The question here is which pressure sets the lattice parameter a of GeSb2Se4 (I-4m2) to 5.607 Å, within 0.002 Å, and we answer it with PBEsol calculations in the unnamed plane-wave code. The available settings are 0, 0.5, 1 and 1.5 GPa, and no others.

The first run, at 0.5 GPa, gives 5.634 Å. The current result is too high. It is known that pressure usually shortens the lattice parameters. The search accordingly steps to 1.5 GPa, where the value becomes 5.606 Å. The value falls within the tolerance, and the search concludes here. The runs, interpolated, give about 1.464 GPa for exactly 5.607 Å.